MgZn3O4 (Pmm2): adjusting pressure to reach a given band gap

I ask at which pressure the band gap of MgZn3O4 (Pmm2) reaches 3.137 eV, within 0.020 eV, and answer it with HSE06@PBE calculations in GPAW 26.7.0. The structures used here had been relaxed beforehand with PBEsol, not with the method of the calculations themselves. Calculations can be done at 0, 5, 10 and 20 GPa and at no other settings.

The run at 0 GPa comes first and gives 3.002 eV. The first run used a setting at one end of the available range, and its result was too low. Only the settings on one side of it are left, so I run 5 GPa next. It gives 3.104 eV.

The last step went the right way but not far enough, so I go on to 20 GPa. It gives 3.363 eV. With the target enclosed by the runs at 5 GPa and 20 GPa, I take 10 GPa from the interval between them and obtain 3.197 eV. No available setting meets the target. The neighbouring settings 5 GPa and 10 GPa give results on either side of 3.137 eV, and neither is close enough. I report 5 GPa as the closest, with 3.104 eV, and estimate by linear interpolation that the target would be reached at about 6.8 GPa.